**Finding a crystal with a chosen band gap among crystals that contain tellurium**

The search covers 12 crystals that contain tellurium. Its aim is a band gap of 3.256 eV, within 0.080 eV. Each step is one calculation with PBE in GPAW with local orbitals. The crystal structures had been relaxed beforehand with PBEsol. Already known for all candidates is the mean atomic mass. It appears in the table.

```
candidate        structure  mean atomic mass (u)
ZrTe2                Fd-3m                   115
Mg4TeSe3                Cm                    58
Pb2TeS                R-3m                   144
GaInTe3                R32                   113
Ge2Bi2Te3Se2            Cm                   123
ZnCdTe2               P3m1                   108
MgZnGe2Te6              Pm                   100
Na2AgAuTeSe           Pmm2                    93
Li2Te         antifluorite                    47
SnPb3TeSe2S           Fmm2                   132
Zn6WTeN8                Pm                    51
Cd2TeSe               P3m1                   108
```

Among crystals that contain tellurium, a higher mean atomic mass mostly goes with a smaller band gap. This rule comes from earlier results. It is used to pick the next candidate.

The first candidate is ZrTe2. Its band gap comes out as 0.000 eV. The target is higher. Hence Li2Te is tried, whose mean atomic mass is lower at 47 u. Its value is 3.307 eV. With this result the search is complete after two runs. This crystal is the answer.